Target: a work function of 4.334 eV for MoTe2 (single layer), within 0.004 eV. I vary the share of Mo replaced by W and calculate with PBEsol, using CP2K. The available settings are 0, 25, 50, 75 and 100 %, and nothing in between.

Starting point 0 %. Result: 4.400 eV.

I started at one end of the available settings and the value was too high. Every remaining setting lies on one side. With 50 % the value is 4.354 eV.

Drawing a straight line through the last two results, I expect the target at about 72 %. At 75 %, the nearest setting, the result is 4.337 eV.

That meets the target of 4.334 eV, and I end the search.